We want to find the strain along [11-20] under uniaxial stress at which MoTe2 (P6_3/mmc) has a volume per atom of 25.776 Å³, give or take 0.010 Å³. The runs use r2SCAN+rVV10 in VASP. Keep in mind that calculations can be run only at 0, +0.5, +1 and +1.5 %, so the answer has to be one of these settings.

A first run at +0.5 % yields 25.853 Å³.

The result so far is too high, and stretching a crystal usually gives it more volume. On that basis the search continues with 0 %, which returns 25.783 Å³.

Since this is within the tolerance, we stop here.